For YScAl2N4 (P2/m), the biaxial strain in the (001) plane is varied until the band gap is 0.454 eV within 0.004 eV. All runs use LDA in VASP 6.6.1. The available settings are limited to -1.5, -1, -0.5 and 0 %.

The search starts at 0 %, with a result of 0.475 eV. Run one, at the limit of the range, gave too high a value, which leaves the settings on one side. Of these, −0.5 % is next and yields 0.456 eV. This is within the tolerance. The search is complete after two runs.